The effective electron mass of 11 crystals of space group Cmc2_1 is calculated one candidate after another with PBEsol in VASP 6.6.1, until one is within 0.050 mₑ of 0.403 mₑ.

From earlier calculations, the band gap of each candidate is known. The values are given in the following table.

| candidate | band gap (eV) |
|---|---|
| GePbO2 | 1.5 |
| Ba2Nb2O7 | 2.6 |
| Rb2Se3 | 0.6 |
| Ta2NbN5 | 0.9 |
| KYCdAs2 | 0.7 |
| Ag5SbS4 | 0.6 |
| LuTaO4 | 3.5 |
| Sc2SiO5 | 3.9 |
| K2S3 | 1.2 |
| NbSbO5 | 2.5 |
| Li2SnO3 | 2.1 |

Among crystals of space group Cmc2_1, a larger band gap has mostly gone together with a larger effective electron mass in earlier results, and the choice was made accordingly.

1. Sc2SiO5 is calculated first. Its effective electron mass is 1.188 mₑ.
2. The value exceeds the target. Next is Li2SnO3, whose band gap is smaller, at 2.1 eV. The result is 0.444 mₑ.

Since the result agrees with 0.403 mₑ, this crystal is the one that was looked for.